### Finding, among crystals that contain tantalum, a crystal that meets a required volume per atom

Among 8 crystals that contain tantalum, we look for one whose volume per atom comes to 10.39 Å³ within 0.30 Å³, calculating the volume per atom with PBE in VASP for one candidate after another. The mean atomic mass is already known for every candidate and is listed in the table below.

```
candidate	mean atomic mass (u)
TaV4CrO12 (Cmmm)	34.93
TaNb4CrN6 (P3m1)	57.38
TiTaB2 (R-3m)	62.61
Ta3VCu3Pt9 (P-6m2)	158.76
ScTaInC (P-6m2)	88.18
ZrTaSi2 (Amm2)	82.09
Ta3Mo3Si2C4 (P-3m1)	77.91
Li2TaCo3O8 (R-3m)	35.69
```

Among crystals that contain tantalum, a higher mean atomic mass has mostly gone together with a larger volume per atom in earlier results. The search makes use of this tendency.

We begin with Ta3Mo3Si2C4, for which the calculation gives 12.51 Å³. To bring the result down, a crystal with a lower mean atomic mass is chosen, namely TaNb4CrN6 at 57.38 u, and it yields 10.54 Å³. The value lies within the tolerance, so this is the crystal the search was meant to find.